### A search among crystals of three elements for a prescribed bulk modulus

Calculations with PBEsol, performed in VASP 6.6.1 for one candidate at a time, are used to find which of 13 crystals of three elements has a bulk modulus of 187.31 GPa to within 8.00 GPa. The volume per atom of each candidate is known from earlier calculations and is listed below.

```
candidate         structure  volume per atom (Å³)
ScAl3N4                  Cm                  11.3
TiSiN2                 R-3m                   8.4
YAl4N5                 I4/m                   9.7
VAlCo2              Heusler                  11.5
YAlRh3     cubic perovskite                  17.6
YVAl6                  I4mm                  16.7
SrAg2As2             P4/nmm                  21.5
HfNiSi                 Pnma                  14.2
SiPbC2                 P3m1                  14.0
VMoC                   P3m1                  11.4
Al3GaO6                  R3                   8.8
Al3As2N              Cmc2_1                  17.6
LiMgAs         half-Heusler                  19.4
```

The choice of candidates is guided by earlier results for crystals of three elements, in which a larger volume per atom mostly accompanies a lower bulk modulus.

The search begins with Al3GaO6, which gives 236.95 GPa. This is too high, so a crystal with a larger volume per atom is taken next. The choice is VAlCo2, with a volume per atom of 11.5 Å³, and it gives 215.99 GPa. The last two results, joined by a straight line, point to a volume per atom of about 15.2 Å³. Calculation for the nearest remaining candidate, HfNiSi with 14.2 Å³, returns 186.56 GPa. This result matches the target within the tolerance, so the crystal is the one being looked for. The search required three runs.